Runs with PET-MAD-S 1.6 in UPET 0.3.1 are used to find a crystal with a density of 3.182 g/cm³, within 0.200 g/cm³. There are 15 crystals that contain magnesium to choose from, and they are calculated one at a time. The following table gives the mean atomic mass of each candidate, known beforehand.

| candidate | structure | mean atomic mass (u) |
|---|---|---|
| NaLiMg2F6 | Amm2 | 19.3 |
| Mg2GeSnAs4 | I-4 | 67.5 |
| MgZr | WC type | 57.8 |
| MgScNO | P4/mmm | 24.8 |
| MgGaInO4 | R3m | 39.0 |
| MgGa2SiO6 | P-6m2 | 28.8 |
| MgH2 | Pa-3 | 8.8 |
| MgIn2As | Cm | 82.2 |
| MgCd2SeS2 | I-4m2 | 65.4 |
| MgRh2O4 | spinel | 42.0 |
| Sr2MgGe2O7 | P-42_1m | 38.1 |
| Mg2Zn3HgTe6 | P3m1 | 100.9 |
| Mg3P2 | Pn-3m | 27.0 |
| MgCdGe2P4 | I-4 | 50.7 |
| MgZr2Hf | Pmm2 | 96.3 |

For crystals that contain magnesium, earlier results link mean atomic mass and density. A higher value of one mostly comes with a higher value of the other. The choice of candidates follows this. The first run is for MgIn2As. It gives 5.478 g/cm³. This result is too high. A crystal with a lower mean atomic mass is therefore next. This is Sr2MgGe2O7, with a mean atomic mass of 38.1 u. It gives 4.275 g/cm³. The target is lower than this. A lower mean atomic mass is needed. MgScNO, with 24.8 u, yields 3.921 g/cm³. The result is too high. So the search turns to a lower mean atomic mass. The choice is MgH2, at 8.8 u. Its result is 1.595 g/cm³. The straight line through the last two results points to a mean atomic mass of about 19.7 u. The next candidate is NaLiMg2F6, at 19.3 u. Its value is 3.089 g/cm³. This is within the tolerance. This crystal is the one sought.